Zn2TeS (P3m1) and biaxial strain in the (0001) plane: a step-by-step search for a wanted mean nearest-neighbour distance

Here we search for the biaxial strain in the (0001) plane that brings the mean nearest-neighbour distance of Zn2TeS (P3m1) to 2.3817 Å, to within 0.0010 Å. Each trial is a calculation with PBEsol in GPAW 26.7.0. Only -3, -2, -1 and 0 % are available as settings for the runs, and any answer must be chosen from among them.

Our first calculation, at 0 %, yields 2.3990 Å.

Because the current value is too high, we need to push it the other way. Here a basic physical fact helps: stretching a crystal usually moves its atoms apart. Following it, we choose -1 % and obtain 2.3902 Å.

Using a straight line through the last two points, we estimate that the target lies at about -2.0 %. The run at -2 %, the nearest available setting, yields 2.3815 Å.

With 2.3815 Å at -2 %, we have reached the target of 2.3817 Å. The search took three runs.